For HfSi (NiAs type), the pressure is sought at which the mean nearest-neighbour distance equals 2.713 Å within a tolerance of 0.002 Å. The calculations are done with PBE in VASP. Calculations can be carried out only at the following settings: 0, 1.5, 3, 4.5 and 6 GPa.

The initial calculation at 6 GPa yields 2.681 Å. It is known that pressure usually brings the atoms closer together. As the value so far is too low, the next setting lies on the side this indicates, and the run at 4.5 GPa gives 2.691 Å.

A straight line through the last two runs reaches the target at about 1.2 GPa. The nearest available setting is 1.5 GPa, which gives 2.712 Å. This result is acceptable within the tolerance, which ends the search.